Which of 9 point defects in crystals that contain cadmium has a change in volume per atom of 1.336 %, to within 0.100 %, is determined by calculating one candidate after another with PBE in the unnamed code. For each candidate, the distance to the site's neighbours has been obtained in earlier calculations. These values are collected in the table below.

| candidate | crystal structure | defect | mean distance to neighbours (Å) |
|---|---|---|---|
| Zn2Cd3S5 | Cm | In-doped, cell of 30 atoms | 2.58 |
| CdCu2GeTe4 | C2 | P-doped, +0.75% biaxial strain in the (110) plane, cell of 40 atoms | 2.37 |
| CdHgTeSe | P3m1 | In-doped, cell of 36 atoms | 2.79 |
| CdSnF6 | R-3 | Sb-doped, +3% biaxial strain in the (0001) plane, cell of 32 atoms | 2.04 |
| Cd2SnO4 | Pbam | Al-doped, cell of 28 atoms | 2.07 |
| Mg2ZnCdO4 | Cm | Ga-doped, cell of 32 atoms | 2.09 |
| Zn3Cd2Te2S3 | R3m | 25% In | 2.86 |
| Cd2Hg2SeS3 | R3m | In-doped, cell of 32 atoms | 2.58 |
| Cd8Au5 | I-43m | Ga-doped, cell of 26 atoms | 3.14 |

For point defects in crystals that contain cadmium, a larger distance to the site's neighbours has been found in earlier results to go mostly with a larger change in volume per atom, and the selection was guided accordingly.

The search is started with In-doped CdHgTeSe, which gives 0.790 %. Since the value is too low, the search moves to a larger distance to the site's neighbours. For Zn3Cd2Te2S3 with 25% In, with 2.86 Å, 1.305 % is obtained. As this value lies within the tolerance of the target, the search among the crystals was concluded with this candidate.